## On the share of S replaced by Te required for a given mean nearest-neighbour distance of GaCuS2 (I-42d)

Calculations with HSE12s, performed in the unnamed code, are used to determine the share of S replaced by Te at which GaCuS2 (I-42d) attains a mean nearest-neighbour distance of 2.30 Å, to within 0.02 Å. The set of settings at which calculations were possible is limited to 0, 25, 50, 75 and 100 %.

Calculated at 50 %, the value is 2.39 Å. The result exceeds the target, but one run alone does not show which way to move. A second run at 100 % gives 2.62 Å.

On a linear estimate from the last two points, the target should be reached at roughly 30 %. At 25 %, the nearest setting available, the calculation gives 2.35 Å. The last two results, joined by a straight line, indicate a setting of about 11 %. The next run uses the closest available value, 0 %, and gives 2.30 Å. Since this agrees with the target of 2.30 Å to within the tolerance, the search concludes after four runs.